The question is at which biaxial strain in the (001) plane the volume per atom of Ta5Ge3 (I4/mcm) reaches 16.81 Å³, within 0.02 Å³. Calculations with PBE in VASP 6.6.1 answer it. Runs are possible only at the following settings: -0.75, 0, +0.75 and +1.5 %.

The first run is made at +1.5 %. It gives 17.10 Å³.

Status: the value is too high. Known relation: stretching a crystal usually gives it more volume. Next setting: 0 %. Result: 16.82 Å³. This value is within the tolerance around the target of 16.81 Å³. The search is complete after two runs.